So here's the problem: for HfWS5 (I4mm), what pressure gives a lattice parameter c of 10.956 Å, to within 0.040 Å? We'll work it out with WC calculations in SIESTA 5.4.2. We can only run the calculation at a fixed set of settings, namely 0, 1, 2 and 3 GPa.

Starting at 0 GPa, the result is 11.446 Å. The value so far is too high. We know that pressure usually shortens the lattice parameters, so the next setting should lie on the side that corrects this. That points to 2 GPa, which gives 10.974 Å. This result is within the tolerance, which ends the search.